## Selecting from films with (11-20) faces for a required surface energy

This section describes a search over 11 films with (11-20) faces. The target is a surface energy of 1.986 J/m², with a tolerance of 0.100 J/m², and each surface energy is computed with PBEsol in VASP, one candidate at a time.

We start from results that are already available. Earlier calculations give the following values of mean nearest-neighbour distance for the candidates.

| candidate | crystal structure | film | mean nearest-neighbour distance (Å) |
|---|---|---|---|
| TiRh(11-20) | WC type | 7.1 Å | 2.58 |
| Al3Ni(11-20) | R-3m | 5.6 Å | 2.47 |
| HfTiCN(11-20) | R3m | 9.4 Å | 2.09 |
| ScGaN2(11-20) | R-3m | 6.2 Å | 1.98 |
| NaNbSe2(11-20) | P6_3/mmc | 3.5 Å | 2.65 |
| AlN(11-20) | P6_3/mmc | 16.5 Å | 1.90 |
| NbVC2(11-20) | P-6m2 | 4.5 Å | 1.87 |
| AlIn2Sb2As(11-20) | P3m1 | 8.9 Å | 2.65 |
| Ga4CdAs4S(11-20) | R3m | 6.0 Å | 2.41 |
| LiMoC2(11-20) | R-3m | 4.6 Å | 2.03 |
| Ag2BrCl(11-20) | R-3m | 7.9 Å | 2.63 |

In films with (11-20) faces, as earlier results show, the surface energy mostly decreases as the mean nearest-neighbour distance becomes larger. This served as our guide in the search.

The search begins with ScGaN2(11-20). Its surface energy is 2.123 J/m².

The result is above the target. We therefore pick HfTiCN(11-20), whose mean nearest-neighbour distance is larger at 2.09 Å, and obtain 3.432 J/m².

The result for HfTiCN(11-20) moved away from the target, against the rule of thumb, so the mean nearest-neighbour distance is not all that counts. We continue the search. Since the value is too high, the next choice is TiRh(11-20), with a larger mean nearest-neighbour distance of 2.58 Å. Its result is 1.988 J/m².

Since this crystal meets the target, we stop here.